This search concerns SiGe (Pmm2) and its density. The target is 3.87 g/cm³, with a tolerance of 0.01 g/cm³. The setting to vary is the biaxial strain in the (001) plane, and the runs use PBE in CP2K 2026.2. The available settings are limited to -1.5, 0, +1.5 and +3 %.

At 0 %, the first run gives 3.79 g/cm³.

At this point the value is too low. The relevant fact is that stretching a crystal usually lowers its density. This points to -1.5 % as the next setting. The run gives 3.87 g/cm³. This value is close enough to 3.87 g/cm³. The search ends after two runs.